This search looks for the pressure that brings the change in volume per atom of TiH2 (fluorite) to -2.894 %, within 0.100 %, using r2SCAN in VASP. Runs are possible only at 1.5, 3, 4.5 and 6 GPa.

Run one is at 6 GPa and gives -3.689 %.
The first run used an extreme setting and gave a value that is too low, so only settings on one side remain. Next is 4.5 GPa, which gives -2.828 %.
The search ends with this run, as the result lies within the tolerance.
Interpolated between runs, the point of exactly -2.894 % lies near 4.61 GPa.